### Looking through crystals that contain aluminium for a given Young's modulus

Among 13 crystals that contain aluminium, I searched for one with a Young's modulus of 200 GPa, to within 7 GPa, calculating candidates one by one with PET-OMAD-S in UPET.

Below is the formation energy of each candidate, taken from earlier calculations.

| candidate | structure | formation energy (eV/atom) |
|---|---|---|
| AlIn4SbAs2P2 | C2 | -0.21 |
| AlCu | Pmmn | -0.16 |
| CaAl2GaAs | P3m1 | -0.41 |
| Al4Ga4Sb6PN | I-42m | -0.06 |
| Al3Ga2Sb2As2P | Cm | -0.26 |
| AlIn4Sb2As3 | R3m | -0.15 |
| Zr2AlWN4 | Cm | -1.09 |
| Al2Ga2Sb3P | P3m1 | -0.17 |
| ZrTiTaAl5 | P4/mmm | -0.35 |
| Al2Ga4SbAs5 | Cm | -0.30 |
| Al4GaIn2BN8 | Cm | -0.78 |
| Al3Ag | P4/mmm | -0.04 |
| Al2In2BiSbAs2 | Pmm2 | -0.12 |

The choice is guided by earlier results for crystals that contain aluminium, where a higher formation energy has mostly come with a lower Young's modulus.

The first candidate is CaAl2GaAs, and its Young's modulus comes out as 63 GPa. The result is too low. Next is Zr2AlWN4, whose formation energy is lower at -1.09 eV/atom, and it gives 277 GPa. The last two results define a straight line that reaches the target at a formation energy of about -0.85 eV/atom. Of the candidates not yet calculated, Al4GaIn2BN8 (-0.78 eV/atom) is closest, and its result is 238 GPa. This entry ends the search. Judging by the computed values and the rule I followed, the target crystal would need a formation energy from -0.78 eV/atom to -0.41 eV/atom. I could not find an untried candidate within those bounds. Of all results, Al4GaIn2BN8's 238 GPa was the closest.